The task is to locate the biaxial strain in its plane for which the band gap of Ga4Se3S (single layer) equals 2.68 eV, with a tolerance of 0.02 eV. All runs use SCAN in GPAW. Before these calculations, all structures had been relaxed using PBEsol. Because the runs were restricted to -1, -0.5, 0, +0.5 and +1 %, intermediate settings are not considered here.

For the first run, at 0 %, the value obtained is 2.59 eV. Because the value falls short of the target and one run gives no direction, the next calculation is made at -0.5 %, with the result 2.68 eV. The result is close enough to the target value of 2.68 eV, so the search ends after two runs.